Which of 12 crystals of space group Amm2 has a density of 5.589 g/cm³, within 0.200 g/cm³? The density is calculated with MACE-MPA-0 in MACE 0.3.16, one candidate at a time.

The table lists the known mean atomic mass of every candidate.

| candidate | mean atomic mass (u) |
|---|---|
| Li4Fe3MoP4 | 34.60 |
| RbLaZr2O6 | 50.28 |
| Eu2Rh4Si3As | 87.47 |
| ZrGeO3 | 42.37 |
| PdWMoSi3 | 78.41 |
| CoNiC2 | 35.41 |
| Au4SiPbSb4 | 151.02 |
| CrFe2B3 | 32.69 |
| Li12Au4SO11 | 38.54 |
| PtWMoSi3 | 93.19 |
| SrLa4PbO8 | 69.89 |
| GeSiO3 | 29.74 |

The search is guided by a trend seen in earlier results for crystals of space group Amm2: where the mean atomic mass is higher, the density is mostly higher as well. Starting with SrLa4PbO8, the result is 6.484 g/cm³. The result is too high. A crystal with a lower mean atomic mass follows, RbLaZr2O6 at 50.28 u, and gives 5.596 g/cm³. Its result meets the target of 5.589 g/cm³ within the tolerance, and the search among the crystals ends.